Adjusting biaxial strain in the (0001) plane to reach a target density in Te (P3_121)

This search looks for the biaxial strain in the (0001) plane that brings the density of Te (P3_121) to 6.51 g/cm³ within 0.02 g/cm³. All runs use LDA in VASP. At present, the calculations can be carried out at -3, -1.5, 0, +1.5 and +3 % only.

At −1.5 %, the first result is 6.87 g/cm³. Our value at this stage is too high, and stretching a crystal usually lowers its density. The next setting is therefore +1.5 %, with a result of 6.63 g/cm³. A straight line through the last two runs reaches the target at about +3.0 %. The nearest available setting is +3 %, which gives 6.51 g/cm³. This lies within the tolerance, so the search ends here.